Finding the thickness of a film with (010) faces that gives WSiGe (Pmmn) a chosen density of states near the Fermi level

This entry seeks the thickness of a film with (010) faces at which WSiGe (Pmmn) has a density of states near the Fermi level of 0.549 states/eV per atom. A deviation of 0.030 states/eV per atom is accepted. The runs use PBEsol in GPAW. These calculations start from structures relaxed with PBE. Only the settings 4, 8.1, 12.1 and 16.1 Å are available for runs.

Run one is at 8.1 Å. It gives 0.715 states/eV per atom. The value is too high. One run gives no direction. The second run, at 12.1 Å, yields 0.657 states/eV per atom. The last step fell short. Going on to 16.1 Å gives 0.569 states/eV per atom. This is close enough to the target. No further runs are needed.